At which share of K replaced by Cs does KCl (rock salt) reach a lattice parameter a of 6.78 Å, within 0.03 Å? Runs with PET-OMAD-S in UPET answer this. The available settings are 0, 25, 50, 75 and 100 %, and no others can be run.

At 0 % the result is 6.24 Å. Run one sat at the edge of the available settings and came out too low. With one side left to search, 25 % is next. Result: 6.47 Å. The last two runs put the target at about 59 % on a straight line. The closest setting, 50 %, gives 6.64 Å. A straight line through the last two runs reaches the target near 71 %. Nearest available setting 75 % gives 6.78 Å. This is within tolerance of the target, so the search ends.